The target is a lattice parameter c of 5.40 Å ± 0.01 Å for HfN (NiAs type). The pressure is varied and each setting is evaluated with PBE in CP2K. Calculations are available only at the following settings: 0, 5, 10 and 15 GPa.

The search starts at 0 GPa, giving 5.42 Å. The result so far is too high. Given that pressure usually shortens the lattice parameters, 10 GPa is chosen next and yields 5.36 Å. A linear fit to the two most recent results places the target near 3.3 GPa. At 5 GPa, the nearest setting available, the result is 5.39 Å. The setting 5 GPa yields 5.39 Å, which satisfies the target of 5.40 Å. Three runs were needed.